The task was to determine the biaxial strain in the (001) plane that brings the density of HfO2 (Pca2_1) to 10.205 g/cm³ within 0.020 g/cm³. I used CHGNet 0.3.0 in the chgnet package for this. Only the settings -1.5, -0.75, 0, +0.75 and +1.5 % can be run, and no values in between.

I began at 0 %, which gave 10.300 g/cm³. With the result too high, I relied on the fact that stretching a crystal usually lowers its density. That points towards +0.75 %, which gave 10.193 g/cm³.

As this is within the tolerance, no further runs were needed. The search took two runs in total. Between the runs, exactly 10.205 g/cm³ would lie at about +0.666 %, by interpolation.